**The pressure at which Ni3PtSi3Ge (Pm) reaches a given lattice parameter a**

At what pressure does the lattice parameter a of Ni3PtSi3Ge (Pm) come to 5.3125 Å, within 0.0020 Å? This is answered by calculations with PET-OMat-S, carried out in UPET. Within this data set, results can only be looked up at 0, 3, 6 and 9 GPa.

The search starts at 3 GPa, where the result is 5.3272 Å. The value so far is too high. Since pressure usually shortens the lattice parameters, the next run uses 6 GPa, which gives 5.3113 Å. This meets the target of 5.3125 Å within the tolerance. The search took two runs in total.